Tuning the volume per atom of In2Ge2O7 (Fd-3m) by strain along [111] under uniaxial stress

Target: a volume per atom of 10.968 Å³ ± 0.006 Å³ for In2Ge2O7 (Fd-3m). Parameter varied: strain along [111] under uniaxial stress. Method: MACE-MPA-0, MACE. The available settings are limited to -1.2, 0, +1.2 and +2.4 %, and each run uses one of these.

The first run is made at 0 % and gives 10.925 Å³. The current result is too low. It is known that stretching a crystal usually gives it more volume, so the search moves to +2.4 %, where the value is 11.006 Å³. Estimate (straight line through the last two runs): about +1.3 %. Next run at +1.2 %, nearest available. Result: 10.964 Å³. This meets the target of 10.968 Å³ within the tolerance, and the search stops here.